This search looks for the strain along [110] under uniaxial stress at which the volume per atom of Ge3Sn (P-4m2) equals 26.551 Å³, with a tolerance of 0.030 Å³. The calculations are done with TPSS in VASP 6.6.1. No setting other than -2.4, -1.2, 0, +1.2 and +2.4 % is available for a run.

Starting at 0 %, the calculation returns 26.658 Å³. It is established that stretching a crystal usually gives it more volume. With the value so far too high, the search continues at -1.2 %. The result is 26.531 Å³. This is within the tolerance, and the search ends. For exactly 26.551 Å³, interpolation between the runs suggests a setting of about -1.01 %.